## Identifying a crystal with a set Young's modulus among crystals that contain calcium

Which of 10 crystals that contain calcium has a Young's modulus of 23.4 GPa, within 3.0 GPa? We calculate Young's modulus for one candidate at a time, at the PBE level with SIESTA.

The table below lists the mean nearest-neighbour distance of each candidate, known from earlier calculations.

| candidate | mean nearest-neighbour distance (Å) |
|---|---|
| SrCa2La (P4/mmm) | 3.78 |
| Ca2AsH (P4/mmm) | 2.56 |
| CaTiO3 (cubic perovskite) | 2.11 |
| CaCdPCl (Pmm2) | 2.64 |
| CaCdGeSe3 (P-6) | 2.75 |
| CaLa (CsCl type) | 3.70 |
| SrCa4La3 (Im-3m) | 3.74 |
| BaCa3 (Fm-3m) | 3.87 |
| Ca3P4 (Fdd2) | 2.54 |
| CaMn2AsP (P3m1) | 2.50 |

For crystals that contain calcium, earlier results show that a larger mean nearest-neighbour distance mostly goes with a lower Young's modulus. This trend guides the choice of the next candidate.

First in line is CaCdPCl, with a Young's modulus of 62.8 GPa.

Since the value is too high, CaCdGeSe3 is tried next, having a larger mean nearest-neighbour distance of 2.75 Å. It yields 26.6 GPa.

Next is CaLa, whose mean nearest-neighbour distance of 3.70 Å is larger. Its result is 38.8 GPa.

Against expectation, CaLa moves the result away from the target, so more than mean nearest-neighbour distance is at work. The search proceeds. A larger mean nearest-neighbour distance is needed, and BaCa3 (3.87 Å) is calculated next, returning 22.4 GPa.

This identifies the crystal sought, which concludes the search.